# Search among crystals of three elements for a crystal with the wanted minimum direct gap

Candidates come from a set of 11 crystals of three elements, and RPBE calculations in SIESTA 5.4.2 give the minimum direct gap of each in turn until one reaches 1.19 eV, within 0.08 eV. The following table gives the mean atomic mass of the candidates, known before the search.

| candidate | structure | mean atomic mass (u) |
|---|---|---|
| Mg2GeSe3 | P-3m1 | 59.7 |
| SiSn3C4 | P-43m | 54.0 |
| Si3GeO8 | Cmmm | 23.7 |
| LiAlO2 | P4_12_12 | 16.5 |
| AlGaO3 | R-3c | 28.9 |
| Li2PdO2 | Immm | 30.5 |
| AlIn3N4 | Pmm2 | 53.4 |
| K2SnBr6 | Fm-3m | 75.1 |
| Al5As3P2 | R3m | 42.2 |
| Mg2PbSe3 | P-3m1 | 82.1 |
| ZrSi3C4 | R3m | 27.9 |

For crystals of three elements, earlier results indicate that the mean atomic mass and the minimum direct gap mostly move in opposite directions. The search therefore picks candidates by their mean atomic mass.

The search begins with LiAlO2. Its minimum direct gap comes out at 4.52 eV. Too high, so we turn to K2SnBr6, whose mean atomic mass of 75.1 u is higher. It gives 1.18 eV. The search therefore ends with this crystal as the one sought.